We search for the strain along the line at right angles to a shortest lattice vector under uniaxial stress that brings the band gap of CrSBr (single layer) to 0.498 eV, with a tolerance of 0.003 eV. Each run uses PBEsol+U in Quantum ESPRESSO. These calculations start from structures relaxed with r2SCAN. The calculations can be set up for the following settings and no others: -2.4, -1.2, 0, +1.2 and +2.4 %.

The search begins at 0 %, with a result of 0.480 eV. Too low, but a single point does not tell the direction. The second run, at +1.2 %, gives 0.453 eV. A straight line through the last two runs reaches the target at about -0.8 %. The nearest available setting is -1.2 %, which gives 0.499 eV. The deviation from the target of 0.498 eV is within the tolerance, so no further runs are needed.